Task: find the biaxial strain in the (001) plane at which Cs2BrCl (C2/m) has a density of 3.459 g/cm³, within 0.005 g/cm³. The runs use PBE in SIESTA 5.4.2. The choice of setting is limited to -0.8, 0, +0.8 and +1.6 %.

Start at 0 %. The result is 3.428 g/cm³.

The current value is too low. Physics tells us that stretching a crystal usually lowers its density. This points to -0.8 %, which gives 3.461 g/cm³.

This is within the tolerance. The search ends.

Interpolation between the runs puts exactly 3.459 g/cm³ at about -0.752 %.